Tuning the density of ScCuS2 (P3m1) by pressure

For ScCuS2 (P3m1), which pressure gives a density of 3.941 g/cm³, within 0.010 g/cm³? Each run is a PET-MAD-S 1.6 calculation in UPET. The calculations can be done at 0, 1.5, 3 and 6 GPa and at no other setting.

A first calculation at 6 GPa yields 4.194 g/cm³. Because pressure raises the density and the current value is too high, the next setting to try is 3 GPa. This yields 4.074 g/cm³. Draw a straight line through the last two results. It meets the target at roughly -0.3 GPa. Next run: 0 GPa, giving 3.943 g/cm³. The target was 3.941 g/cm³. This result is within the tolerance, so the search ends.

The table lists all runs described above, in the order they were made.

| pressure (GPa) | density (g/cm³) |
|---|---|
| 6 | 4.194 |
| 3 | 4.074 |
| 0 | 3.943 |